Picking out a crystal of wanted density of states near the Fermi level from crystals that contain tantalum

Target: a density of states near the Fermi level of 0.35 states/eV per atom, within 0.01 states/eV per atom, from a pool of 11 crystals that contain tantalum. Each run covers one candidate, using LDA in the unnamed code.

For each candidate, the volume per atom from earlier calculations is as follows.

```
candidate         volume per atom (Å³)
Ta2N (P-31m)                    12.847
TaMoSe2S2 (P3m1)                18.808
TaP (P-62m)                     17.193
Ti3TaC4 (P-43m)                 12.778
TaC (rock salt)                 10.751
TaNbN2 (Imm2)                   10.457
TaMoSe4 (P-6m2)                 20.076
Ta2AsP (Imm2)                   15.919
Ta2W (CdI2 type)                16.481
TiTaNbC3 (P3m1)                 10.446
BaTaNb2O6 (Amm2)                12.575
```

Among crystals that contain tantalum, a larger volume per atom has mostly gone with a higher density of states near the Fermi level in earlier results, and the search uses this as a guide.

Starting from TaNbN2, the calculated density of states near the Fermi level is 0.08 states/eV per atom.

With the result too low, we turn to Ta2AsP, which has a larger volume per atom (15.919 Å³). Result: 0.13 states/eV per atom.

Below target, so we choose a larger volume per atom. TaMoSe4 (20.076 Å³) gives 0.44 states/eV per atom.

A linear estimate based on the last two results gives a volume per atom of about 18.869 Å³. Of the remaining crystals, TaMoSe2S2 is closest at 18.808 Å³, and its result is 0.44 states/eV per atom.

With the result too high, we turn to TaP, which has a smaller volume per atom (17.193 Å³). Result: 0.35 states/eV per atom.

That matches the target of 0.35 states/eV per atom, and the search among crystals stops here.